One at a time, 13 crystals of space group R3m are examined with PBEsol in SIESTA to find a crystal whose density of states near the Fermi level comes to 0.18 states/eV per atom, within 0.02 states/eV per atom. The table below lists the candidates together with their volume per atom, as obtained in earlier calculations.

| candidate | volume per atom (Å³) |
|---|---|
| ZrAgS2 | 18.740 |
| Zr2Hf2N3 | 13.301 |
| HfGeSnC | 20.626 |
| GaIn3Sb4 | 33.638 |
| BiSbSe3 | 26.438 |
| TlSbPBr | 27.985 |
| Hf2Ti2N3 | 11.788 |
| GaAg3Pd3Sb | 16.527 |
| ZrTaSiC | 14.734 |
| Ta4W3 | 17.270 |
| Ga4SiPb | 21.115 |
| Li4GaAu2Pb | 16.453 |
| Zn3Cu2O5 | 11.434 |

Previous results for crystals of space group R3m reveal that the volume per atom and the density of states near the Fermi level tend to move in opposite directions, those with a larger volume per atom mostly having a lower density of states near the Fermi level. This helps to narrow the search.

1. Beginning with ZrAgS2, the density of states near the Fermi level is found to be 0.39 states/eV per atom.
2. The result exceeds the target, and the search turns to a larger volume per atom. The choice is TlSbPBr, at 27.985 Å³, which yields 0.11 states/eV per atom.
3. Linear estimation gives a volume per atom of about 25.674 Å³ for the target. Among the candidates left, BiSbSe3 lies nearest at 26.438 Å³, and its result is 0.19 states/eV per atom.

This crystal fulfils the requirement, and no further candidates need to be examined.